## Selecting from crystals of space group P6_422 a crystal of given density

This section follows a search among 9 crystals of space group P6_422 for a density of 5.3 g/cm³, within 0.2 g/cm³, in which the candidates are calculated one at a time with PET-OMAD-S in UPET 0.3.1.

The mean atomic mass is already known for every candidate and is listed in the table below.

| candidate | mean atomic mass (u) |
|---|---|
| VSi2 | 35.7 |
| WSi2 | 80.0 |
| SnO2 | 50.2 |
| ZnSe | 72.2 |
| TaSi2 | 79.0 |
| MoSi2 | 50.7 |
| ZnTe | 96.5 |
| CrSi2 | 36.1 |
| CO2 | 14.7 |

For crystals of space group P6_422, earlier results suggest a simple guide: a higher mean atomic mass usually comes with a higher density. The choice of candidates follows this rule. The search starts with MoSi2, and the result is 6.4 g/cm³. The value is above the target, and the next candidate is therefore CrSi2, whose mean atomic mass of 36.1 u is lower. Its result is 5.2 g/cm³. That agrees with 5.3 g/cm³ within the tolerance, so this crystal is the one we were looking for.